This section searches for the strain along [11-20] under uniaxial stress that brings the transverse strain of Nb3SnPb2O9 (P-3m1) to -0.93 %, within 0.09 %. All runs use PBEsol in the unnamed code. The calculations are possible at -2, -1, +1 and +2 % and at no other setting.

The search starts at -2 %, where the result is 0.96 %.
So far the result is too high. We know that a crystal that is stretched in one direction usually shrinks across it. This points to +1 %, which yields -0.45 %.
We fit a straight line to the last two runs and find the target at roughly +2.0 %. Running at +2 %, the nearest available setting, gives -0.87 %.
Since the value is within the tolerance, the search ends.